**Which of the crystals of 5 elements has the wanted effective electron mass**

Our search covers 10 crystals of 5 elements. The target is an effective electron mass of 0.951 mₑ with a tolerance of 0.020 mₑ. Each step is one calculation with PBEsol in VASP.

Before we begin, it helps to see what is known. Earlier calculations give the following band gaps for the candidates.

\begin{tabular}{lrr}
\hline
candidate & structure & band gap (eV) \\
\hline
Al2GaInAs2P2 & Cm & 0.837 \\
KCd2BO3F2 & R32 & 2.200 \\
ZrTiSnPb3O9 & Cm & 2.514 \\
Al3GaIn2SbAs5 & Cm & 0.492 \\
Hf4SiGeSn2O16 & P-4m2 & 3.180 \\
BaSr2PbHF7 & Pm & 3.817 \\
AlGaIn2AsP3 & Amm2 & 0.708 \\
Mg3Zn6Cd3Se8S4 & Cm & 1.144 \\
MgZnAlGa3O8 & R3m & 3.125 \\
ZnHgSiSe2S2 & P-4 & 1.099 \\
\hline
\end{tabular}

Earlier results for crystals of 5 elements show that those with a larger band gap mostly have a larger effective electron mass. We use this to guide the choice.

The first candidate is KCd2BO3F2, which gives 0.553 mₑ. The value is below the target. We therefore choose BaSr2PbHF7, which has a larger band gap of 3.817 eV, and obtain 0.953 mₑ. The result lies within the tolerance, so we have found the crystal we wanted after two runs.